We want to find the uniaxial strain along x at which Al2CdS4 (I-4) has a band gap of 2.78 eV, allowing 0.01 eV either way. Each run is a calculation with PBEsol in the unnamed code. Runs are available at 0, +0.75, +1.5, +2.25 and +3 % and at no other settings.

We start at 0 % and get 2.82 eV. The value from the first run, made at the end of the range, is too high. The remaining settings all lie on one side, so +0.75 % comes next. It yields 2.78 eV. This lies within the tolerance, so we are done.